**A screen of crystals of space group P-43m that contain tellurium for a chosen transverse speed of sound**

We search 10 crystals of space group P-43m that contain tellurium for one with a transverse speed of sound of 1.67 km/s to within 0.03 km/s, running PBEsol calculations in GPAW 26.7.0 one candidate at a time.

The table below lists the volume per atom for every candidate, taken from earlier calculations.

| candidate | volume per atom (Å³) |
|---|---|
| Mg3Ag2Te4 | 30.12 |
| ZnCd3Te4 | 32.25 |
| CdHg3Te4 | 34.37 |
| RbK3Na4Te4 | 38.94 |
| Zn3HgTe4 | 29.31 |
| Zn4Te3Se | 26.33 |
| Zn3CdTe4 | 29.23 |
| Cd3HgTe4 | 34.01 |
| Zn4TeSe3 | 23.67 |
| Mg3CdTe4 | 33.44 |

Earlier results give us a hint for crystals of space group P-43m that contain tellurium. Those whose volume per atom is larger mostly have a transverse speed of sound that is lower, so we pick candidates with that in mind.

Our first calculation is for Cd3HgTe4, and it gives a transverse speed of sound of 1.50 km/s. Since the result is below the target, we pick a crystal with a smaller volume per atom, namely ZnCd3Te4 (32.25 Å³). It gives 1.67 km/s. That lies close enough to 1.67 km/s, so this is the crystal the search was meant to find.